This section seeks, among 9 sheets that contain selenium, a crystal whose electron affinity equals 4.995 eV to within 0.050 eV, with each candidate calculated in turn using LDA as implemented in GPAW. For each of the candidates, the band gap is known from previous calculations, as summarised in the table that follows.

```
candidate                           form  band gap (eV)
MoSe2      turned 180°, Se over a hollow            1.2
WSe2       turned 180°, Se over a hollow            1.4
Bi2Te2Se            parallel, Te over Se            0.4
ZrSn2Se6                    single layer            0.2
Ge4SeS3                     single layer            1.1
W3MoSe2S6                   single layer            1.8
InSe       turned 180°, Se over a hollow            1.0
WTeSe                           4 layers            0.6
PtSe2                       single layer            1.3
```

Among sheets that contain selenium, a larger band gap has mostly gone together with a smaller electron affinity in earlier results, which provides a guide for the search.

1. Starting with ZrSn2Se6, the calculation gives an electron affinity of 5.795 eV.
2. The result lies above the target, so the next candidate should have a larger band gap. This is WTeSe, whose band gap is 0.6 eV, and it yields 3.720 eV.
3. A linear estimate based on the last two results suggests a band gap of about 0.4 eV. Of the remaining crystals, Bi2Te2Se (0.4 eV) lies nearest to this, and its result is 4.882 eV.

Across the three runs carried out, no crystal met the requirement. The guiding rule and the values already obtained indicate that the desired band gap should lie between 0.2 eV and 0.4 eV, and because none of the untried candidates falls inside these bounds, the search was brought to an end. The nearest value was found for Bi2Te2Se, namely 4.882 eV.